# The volume per atom of ZrVCN (P3m1) as a function of biaxial strain in the (0001) plane

For ZrVCN (P3m1), the biaxial strain in the (0001) plane is sought at which the volume per atom equals 11.10 Å³ within a tolerance of 0.01 Å³. The volume per atom is calculated with CHGNet 0.3.0 using the chgnet package. Calculations are available only at 0, +0.5, +1 and +1.5 %.

The search begins at 0 %, where the result is 10.94 Å³. Because stretching a crystal usually gives it more volume, a value that is too low points to +1 % as the next setting. This run gives 11.10 Å³. This lies within the tolerance, and no further runs are required.